Calculations with PBEsol in GPAW 26.7.0 are used to find the biaxial strain in its plane that brings the film height of NiO2 (single layer) to 1.813 Å, within 0.008 Å. Calculations are available only at the following settings: -1.5, 0, +1.5 and +3 %.

The run at 0 % comes first and gives 1.874 Å. The result lies above the target, and one run cannot show which way to move. The run at +1.5 % gives 1.835 Å.

A straight line through the two latest runs gives about +2.3 %. Rounded to the nearest setting, +3 %, the run yields 1.797 Å. Between the adjacent settings +1.5 % and +3 % the result passes through 1.813 Å, but neither setting gives a value within the tolerance. The best available choice is +3 %, at 1.797 Å. The target would be reached at about +2.4 % on a straight line between the two results.